# The defect formation energy of niobium vacancies: locating a target value

The question to be answered is which of 13 niobium vacancies has a defect formation energy of 4.784 eV, within 0.300 eV. The defect formation energy is calculated for one candidate at a time with LDA in VASP. For each candidate, the outward shift of the neighbours has been calculated previously. These values are collected in the table.

\begin{tabular}{lrrr}
\hline
candidate & crystal structure & defect & mean outward shift of neighbours (Å) \\
\hline
HfNbCN & R3m & Nb vacancy, cell of 27 atoms & 0.07 \\
TaNbN2 & P-6m2 & Nb vacancy, cell of 35 atoms & 0.10 \\
Nb3CN2 & R32 & Nb vacancy, cell of 23 atoms & 0.13 \\
TaNbO5 & Pm & Nb vacancy, cell of 27 atoms & 0.33 \\
TaNbC2 & R-3m & Nb vacancy, cell of 27 atoms & 0.03 \\
NbSiC2 & P6\_3mc & Nb vacancy, cell of 31 atoms & 0.09 \\
NbAlN2 & R-3m & Nb vacancy, cell of 27 atoms & 0.03 \\
TaNbC & P2/m & Nb vacancy, cell of 23 atoms & 0.06 \\
TaNb2N3 & P-6m2 & Nb vacancy, cell of 23 atoms & 0.09 \\
Nb3Ga3N8 & P-6 & Nb vacancy, cell of 27 atoms & 0.55 \\
HfNbN2 & P-3m1 & Nb vacancy, cell of 31 atoms & 0.07 \\
NbSi2 & I4/mmm & Nb vacancy, cell of 26 atoms & 0.04 \\
ZrNbCN & R3m & Nb vacancy, cell of 27 atoms & 0.09 \\
\hline
\end{tabular}

Earlier results for niobium vacancies show that those with a larger outward shift of the neighbours mostly have a higher defect formation energy. This is used to guide the choice of the next candidate. The first candidate chosen is the Nb vacancy in NbSi2. Its defect formation energy is calculated as 3.089 eV. The value lies below the target. A candidate with a larger outward shift of the neighbours is therefore needed, and the Nb vacancy in TaNbN2, with 0.10 Å, is calculated, giving 4.025 eV. A straight line through the last two results puts the target at an outward shift of the neighbours of about 0.15 Å. Of the remaining candidates, the Nb vacancy in Nb3CN2 comes nearest (0.13 Å), and it gives 4.657 eV. The value of 4.657 eV for the Nb vacancy in Nb3CN2 is close enough to the target, so no further candidates are calculated.